We looked for the biaxial strain in the (001) plane at which Zr2SiGeO8 (I-4) has a volume per atom of 9.74 Å³, to within 0.02 Å³, using PBEsol in ABINIT. The possible settings were -3, -2, -1 and 0 %, and runs were restricted to these.

The search began at -1 %. The result was 9.96 Å³.
Because stretching a crystal usually gives it more volume and the last result was too high, the next setting followed directly: -3 %. Its run gave 9.75 Å³.
It lay within the tolerance, and the search stopped there.